## Na6CdCl8 (Fm-3m): share of Na replaced by Li needed for a given mean nearest-neighbour distance

The share of Na replaced by Li is sought at which the mean nearest-neighbour distance of Na6CdCl8 (Fm-3m) comes to 2.76 Å, to within 0.01 Å. Runs use PBE with GPAW 26.7.0. The answer is limited to the computed settings, which are 0, 33.3, 66.7, 83.3 and 100 %.

Starting at 33.3 %, the run gives 2.72 Å.

Too low so far. A second run at 0 % fixes the direction and gives 2.76 Å.

The result meets the target of 2.76 Å within the tolerance. The search is complete.